The search covers 12 crystals that contain silver, and ends when a candidate with a bulk modulus of 40 GPa, within 4 GPa, is found. Each PBEsol calculation is done in VASP. The candidates and their volume per atom, taken from earlier calculations, are shown below.

```
candidate     structure  volume per atom (Å³)
LiAg3        Cu3Au type                15.921
Mg3CdAg4          Im-3m                17.787
ZrCdAg2         Heusler                18.440
Li2CdAg           F-43m                16.878
K3Ag         Cu3Au type                44.542
Ga2Ag2TeSe3        Fmm2                25.603
LiAg5I6            P31m                33.214
Sr3Ag        Cu3Au type                38.058
AgInTe2           P-4m2                33.014
Mg3Ag2Te4         P-43m                30.216
TaAg2Pt2             Cm                15.847
AlGaAg2Se4          I-4                24.184
```

The choice is guided by earlier results for crystals that contain silver: in these, the bulk modulus is mostly lower where the volume per atom is larger.

First, K3Ag is calculated: 6 GPa. As the result is too low, the search moves to a smaller volume per atom, choosing Sr3Ag (38.058 Å³). This gives 17 GPa. The last two results, joined by a straight line, reach the target at a volume per atom of approximately 24.501 Å³. The next candidate is therefore AlGaAg2Se4 (24.184 Å³), giving 61 GPa. Drawing a straight line through the two latest results gives a volume per atom of about 30.806 Å³. Mg3Ag2Te4, with 30.216 Å³, is the nearest of those remaining and gives 41 GPa. That matches the target of 40 GPa, and the search stops after four runs.